Out of 9 crystals that contain gallium, which one has a volume per atom of 24.87 Å³, within 0.40 Å³? We calculate volume per atom one candidate at a time with HSE06 in the unnamed plane-wave code.

What we do know up front is the mean atomic mass of every candidate:

| candidate | structure | mean atomic mass (u) |
|---|---|---|
| GaMo2C | R3m | 68 |
| Ga4SbAs4N | R3m | 71 |
| Ga3PN2 | Cmc2_1 | 45 |
| GaNi4Sn2Sb | I4/mmm | 83 |
| AlGaS5 | I-4 | 37 |
| AlGa3Bi3N | Pmm2 | 110 |
| Y3Sc2GaN6 | C2/m | 43 |
| AlGaCu2O4 | P2/c | 36 |
| AlGa3P2N2 | I4/mmm | 41 |

For crystals that contain gallium, a higher mean atomic mass has mostly gone with a larger volume per atom in earlier results, so that's a useful guide here. First up is Ga4SbAs4N: 21.59 Å³. Too low. Next is GaNi4Sn2Sb, whose mean atomic mass is higher at 83 u, and it gives 16.88 Å³. So GaNi4Sn2Sb took us further from the target, even though mean atomic mass said otherwise. Mean atomic mass is only a rough guide, and the search continues. Since the result is below the target, we pick AlGa3Bi3N with its higher mean atomic mass of 110 u. That gives 25.15 Å³. So the search stops here: this crystal is the one, found after three runs.